Selecting from crystals that contain aluminium by formation energy

Among 13 crystals that contain aluminium, we seek one whose formation energy is −0.5400 eV/atom, to within 0.1000 eV/atom. Runs in the unnamed code with r2SCAN give the formation energy candidate by candidate.

The volume per atom of each candidate is known from earlier calculations and appears below.

| candidate | structure | volume per atom (Å³) |
|---|---|---|
| Al3Cu2Rh | P4/mmm | 13.043 |
| AlGa | Cmcm | 18.192 |
| Sc2AlGaN4 | I-4 | 12.583 |
| Lu2ScAlO6 | C2/m | 11.062 |
| LuAlO3 | R-3c | 9.869 |
| TiAl4Co | Amm2 | 14.263 |
| CaZrAl2O6 | R32 | 9.819 |
| TiAlCoRu | F-43m | 12.944 |
| ScAl3C3 | P6_3/mmc | 11.580 |
| MgAl2O4 | R3m | 9.381 |
| AlP | NiAs type | 15.986 |
| Al4PN3 | P3m1 | 12.473 |
| TiAl4Cu | I4/mmm | 18.471 |

Earlier results for crystals that contain aluminium show a trend: the volumes per atom and formation energies mostly rise together. This trend steers the choice of the next candidate.

The candidate Lu2ScAlO6 goes first and gives −3.6416 eV/atom. The result stays under the target. The next candidate, AlGa, has a larger volume per atom (18.192 Å³) and gives 0.1930 eV/atom. A linear estimate points to a volume per atom of roughly 16.829 Å³. The closest remaining candidate is AlP, with 15.986 Å³. It yields −0.4384 eV/atom. The value is too high. Next comes Al3Cu2Rh, with a smaller volume per atom of 13.043 Å³, and it gives −0.5343 eV/atom. The result matches the target of −0.5400 eV/atom within the tolerance. This is the crystal the search looks for.